Search for the pressure that yields a target lattice parameter b in Ga4AsP3 (Amm2)

The pressure required for the lattice parameter b of Ga4AsP3 (Amm2) to reach 7.799 Å, within a tolerance of 0.009 Å, is located by a series of PBE runs in the unnamed code. Runs could be performed at 0, 1.5, 3 and 6 GPa only.

A value of 7.871 Å results from the initial calculation at 0 GPa. The value obtained so far was too high. Since pressure usually shortens the lattice parameters, the search was moved to 3 GPa, where 7.772 Å was obtained. A straight line through the last two runs reaches the target at about 2.2 GPa. The nearest available setting, 1.5 GPa, gives 7.819 Å. No setting meets the tolerance. The neighbouring settings 1.5 GPa and 3 GPa give results either side of the target of 7.799 Å, but neither lies close enough. The nearer is 1.5 GPa, with 7.819 Å, and a straight line between the two results reaches 7.799 Å at about 2.1 GPa.